With PET-OMat-S in UPET, 12 crystals of space group Pmmm are calculated one at a time until a volume per atom within 0.50 Å³ of 45.38 Å³ is found. Known mean atomic mass of the candidates:

```
candidate      mean atomic mass (u)
Mn2Al4CoCu                       43
CoCuAgPt                        106
ZrHfSi2                          81
Cs2Sn2I3Br3                     112
MnNi2Pt                          92
Zr2MnMoB8                        35
Ge4TeSe2S                        76
FeNi5                            58
Ni2PdPt                         105
FeNiPdPt                        104
Al4CoNi2Cu                       43
MnFeCo2Ni2Pt2                    92
```

Earlier work on crystals of space group Pmmm shows that a higher mean atomic mass is mostly found together with a larger volume per atom, and this is used to direct the search.

Candidate 1: Ni2PdPt. Result: 13.25 Å³. This is too low, so a crystal with a higher mean atomic mass is taken next: Cs2Sn2I3Br3, with 112 u. It gives 45.59 Å³. The search stops at Cs2Sn2I3Br3, whose result of 45.59 Å³ meets the target. Total: two runs.